### Determination of the pressure at which SrAl2Si2 (P-3m1) attains a target volume per atom

It was to be determined at which pressure the volume per atom of SrAl2Si2 (P-3m1) comes to 21.859 Å³ within 0.050 Å³. Calculations were performed with VASP at the TPSS level. No runs can be carried out except at 0, 1, 2 and 3 GPa.

A first calculation was made at 0 GPa, yielding 22.589 Å³. So far the result is too high. It is known that pressure lowers the volume per atom. Accordingly, 1 GPa is chosen as the next setting, and 22.223 Å³ is obtained. The last two results, joined by a straight line, place the target at about 2.0 GPa. At 2 GPa, the nearest setting available, 21.886 Å³ was obtained. This lies within the tolerance, and the search is ended.